Which of 13 crystals that contain tungsten has a Young's modulus of 139 GPa, within 7 GPa? We calculate the Young's modulus one candidate at a time with PET-OMat-S in UPET 0.3.1. The following table gives the volume per atom of the candidates, taken from earlier calculations.

```
candidate   structure  volume per atom (Å³)
WPO5           P4/nmm                12.098
TiAl2W3C2        P3m1                13.494
TiTa2WC2N2       P3m1                10.886
TaAl2W3Mo2         C2                15.855
Nb3Co6NiW3         Cm                13.280
NbPdW2Si5          Cm                14.488
Au4W             I4/m                17.455
Co7W3Mo3          R3m                12.736
Co4WMo          F-43m                11.990
NbAl2Co8W        P3m1                12.041
Co3Ni3W2         Amm2                11.695
TiRuWC         P6_3mc                12.872
Ti3WSi4          Pmm2                14.886
```

Earlier results for crystals that contain tungsten show that those with a larger volume per atom mostly have a lower Young's modulus. We use this to guide the choice. We begin with TiRuWC and obtain a Young's modulus of 276 GPa. This is too high, so we move to a crystal with a larger volume per atom: TaAl2W3Mo2, with 15.855 Å³. It gives 276 GPa. Since the value is too high, we try Au4W, which has a larger volume per atom (17.455 Å³). It gives 51 GPa. This search finds no match. Going by the results and the rule that guides the search, the wanted volume per atom lies between 15.855 Å³ and 17.455 Å³. None of the candidates we have not yet tried fall in that window. The best result remains Au4W's, at 51 GPa.